# A worked example: biaxial strain in the (0001) plane and the mean nearest-neighbour distance of Sc2AlGaN4 (P3m1)

Here we search for one setting. What biaxial strain in the (0001) plane brings the mean nearest-neighbour distance of Sc2AlGaN4 (P3m1) to 1.971 Å? We accept any result within 0.001 Å. The runs use VASP 6.6.1 with PBEsol. Keep in mind that we cannot pick any setting we like. Runs exist for -3, -2, -1 and 0 % and nothing else.

Our starting point is 0 %. There the value is 1.975 Å.
We are too high at the moment. Recall that stretching a crystal usually moves its atoms apart. This points us to -1 %, which gives 1.971 Å.
That is within the tolerance, so the search ends.